### A search among crystals that contain tin for a chosen maximum zone-centre phonon frequency without LO shift

Calculations with PBE in VASP were made one candidate at a time to find which of 14 crystals that contain tin had a maximum zone-centre phonon frequency without LO shift of 788.85 cm⁻¹, with a tolerance of 30.00 cm⁻¹. The table below lists the bulk modulus of the candidates, taken from earlier calculations.

```
candidate              bulk modulus (GPa)
Tl2SnAs2S6 (P-3)                    23.75
BaSn2PbO6 (P4/mmm)                 139.14
Sr2HfSnO6 (P4/m)                   148.22
SiSnN2O (Cc)                        73.99
LiMgSn (half-Heusler)               33.57
HfSi2SnO8 (Pmmm)                   213.86
SiSnC2 (I-42d)                     165.14
HfAl2SnO6 (P4/mmm)                 194.63
Mg2SnSe3 (P-3m1)                    56.55
Ge2SnPb (P-4m2)                     39.84
MgCuSn (half-Heusler)               63.56
SnSiO4 (Cmmm)                      221.63
SnPbSeS (Pmm2)                      40.35
Si2Ge3Sn (I-4m2)                    61.57
```

In choosing among the candidates, use was made of earlier results for crystals that contain tin: those with a higher bulk modulus had mostly shown a higher maximum zone-centre phonon frequency without LO shift. The search began with BaSn2PbO6, which gave 681.08 cm⁻¹. Since the result was too low, the search moved to Sr2HfSnO6, a crystal with a higher bulk modulus of 148.22 GPa. Its value was 742.91 cm⁻¹. The result fell short of the target, and a candidate with a higher bulk modulus was chosen, SiSnC2 at 165.14 GPa. This gave 781.34 cm⁻¹. This result met the target of 788.85 cm⁻¹ within the tolerance, so the crystal sought had been identified after three runs.